Using SCAN in GPAW 26.7.0, we look for the biaxial strain in the (100) plane that brings the band gap of SnSiO4 (Cmmm) to 3.36 eV, within 0.04 eV. Before any of this, the structures had been relaxed with a different method, PBEsol. Keep in mind, though, that runs are possible at -4.5, -3, -1.5 and 0 % and nowhere in between.

The first run is at 0 %, and it comes out at 2.86 eV. An extreme setting was tried first, and its value is too low. The search therefore moves to the remaining side, starting with -1.5 %, which yields 3.11 eV. Drawing a straight line through the last two points puts the target near -3.0 %, so we go to -3 %, the closest available setting, and get 3.35 eV. That result is within the tolerance, and the search ends.